This section describes a search among 13 crystals that contain germanium for a transverse speed of sound of 4.528 km/s, with a tolerance of 0.100 km/s. Calculations are performed with PET-MAD-S 1.6 in UPET, one candidate at a time.

Values of volume per atom from earlier calculations are given for each candidate in the following table.

<table>
<tr><th>candidate</th><th>structure</th><th>volume per atom (Å³)</th></tr>
<tr><td>Ge5Pb3</td><td>R3m</td><td>28.851</td></tr>
<tr><td>ZrTi3Si3Ge</td><td>Pm</td><td>15.857</td></tr>
<tr><td>ZrTi3Si4Ge4</td><td>C2</td><td>15.556</td></tr>
<tr><td>CsGeI2Br</td><td>P4/mmm</td><td>39.178</td></tr>
<tr><td>SiGe3Sn2</td><td>Imm2</td><td>26.119</td></tr>
<tr><td>Ge2SeS</td><td>P4/mmm</td><td>21.201</td></tr>
<tr><td>CsNaGeH6</td><td>F-43m</td><td>16.150</td></tr>
<tr><td>Cs2GeSnBr6</td><td>P4/mmm</td><td>36.856</td></tr>
<tr><td>WSiGe</td><td>Cmcm</td><td>14.200</td></tr>
<tr><td>Cu3Ge</td><td>Cu3Au type</td><td>12.390</td></tr>
<tr><td>HfNb3Si2Ge2</td><td>Pm</td><td>16.273</td></tr>
<tr><td>Pd2Pt2Si3Ge</td><td>Pm</td><td>15.280</td></tr>
<tr><td>Si3GeC2</td><td>P3m1</td><td>13.124</td></tr>
</table>

In earlier results for crystals that contain germanium, the transverse speed of sound is mostly lower when the volume per atom is larger. The selection of candidates is based on this. The first candidate is Pd2Pt2Si3Ge, for which a transverse speed of sound of 2.570 km/s is obtained. The last result falls short of the target. A candidate with a smaller volume per atom is therefore calculated: Si3GeC2 (13.124 Å³), which yields 4.595 km/s. With this result inside the tolerance, the crystal is identified as the one sought, after two runs.